The task is to find the pressure that brings the band gap of BaSrHf2O6 (P4/mmm) to 3.58 eV within 0.01 eV. I use PBEsol in SIESTA 5.4.2 for each run. The structures used here had already been relaxed with PBE. I can only carry out calculations at 0, 2.5, 5, 7.5 and 10 GPa and at no other setting.

A first run at 0 GPa yields 3.48 eV.

I began with the setting at the end of the range. The value there is too low, so the remaining candidates all lie on one side, and I continue with 5 GPa, which gives 3.53 eV.

I draw a straight line through the last two results. It meets the target near 10.0 GPa, so I run at 10 GPa, the closest setting, and get 3.58 eV.

That is within tolerance: 10 GPa gives 3.58 eV. I made three runs to get here.